Finding a crystal with a set net spin moment per atom among films that contain silicon

Which of 13 films that contain silicon had a net spin moment per atom of 0.73 μB, within 0.06 μB? We calculated one candidate after another with r2SCAN in VASP. The structures had been relaxed beforehand with PBEsol.

From earlier calculations, the candidates had the following values of density of states near the Fermi level:

```
candidate,crystal structure,film,DOS within 0.2 eV of the Fermi level (states/eV per atom)
CoNiSi2(110),Pmm2,4.3 Å,0.5
NdAu2Si2(100),I4/mmm,4.3 Å,0.8
CoRuSi2(100),P2_1,9.1 Å,0.4
Fe2Si(11-20),P-3m1,3.9 Å,0.7
Co5W4Si6(110),–,"9 Å, W at the surface",0.6
MnFeSi4(110),–,"8 Å, Mn at the surface",0.5
CoRuSiGe(100),P2_1,9.2 Å,0.5
Ti4Co5Si6(110),–,"9 Å, Ti at the surface",0.4
Mn2Fe5Si7(110),–,"14 Å, Mn at the surface",0.2
FeCo2Si(110),Heusler,3.9 Å,0.7
TiVSi4(110),F222,6.0 Å,0.5
MnSi(001),P2_13,8.9 Å,0.6
VSi2(0001),–,"8 Å, V at the surface",0.4
```

In earlier results for films that contain silicon, the net spin moment per atom was mostly larger when the density of states near the Fermi level was higher. The candidates were chosen with this in mind.

First, CoRuSi2(100) was calculated and gave 0.07 μB. Since the result was too low, we chose Co5W4Si6(110), with a higher density of states near the Fermi level of 0.6 states/eV per atom. It gave 0.22 μB. Too low: the next choice was NdAu2Si2(100), whose density of states near the Fermi level was higher at 0.8 states/eV per atom. The result was 0.68 μB. This crystal was the one sought, which ended the search.